Here we search for the strain along [010] under uniaxial stress that brings the density of BaNi2GeAs (C2/m) to 6.867 g/cm³, to within 0.005 g/cm³. Each trial is a calculation with PBEsol in VASP. Only -2, -1, 0, +1 and +2 % are available as settings for the runs, and any answer must be chosen from among them.

To get started, we calculate at -1 % and obtain 6.851 g/cm³. Because the current value is too low, we need to push it the other way. Here a basic physical fact helps: stretching a crystal usually lowers its density. Following it, we choose -2 % and obtain 6.866 g/cm³. This is close enough to 6.867 g/cm³ to count as a match, so no further runs are needed. In total we made two runs.